**Film height of Sb2Te2Se (single layer) as a function of biaxial strain in its plane**

At what biaxial strain in its plane is the film height of Sb2Te2Se (single layer) equal to 6.725 Å, within 0.020 Å? r2SCAN calculations in the unnamed plane-wave code give the answer. The available settings are 0, +1.2, +2.4 and +4.8 %, and no others can be run.

Starting at 0 % gives 7.052 Å. Starting at the extreme setting left a value that is too high. Every remaining setting lies on one side. The next run uses +2.4 % and gives 6.886 Å. A straight line through the two latest runs points to about +4.7 %. The run at +4.8 %, closest to it, gives 6.718 Å. The result lies within the tolerance, so no further run is needed.

The table below lists all runs in the order they were made.

```json
[
  {"strain (%)": 0, "height (Å)": 7.052},
  {"strain (%)": 2.4, "height (Å)": 6.886},
  {"strain (%)": 4.8, "height (Å)": 6.718}
]
```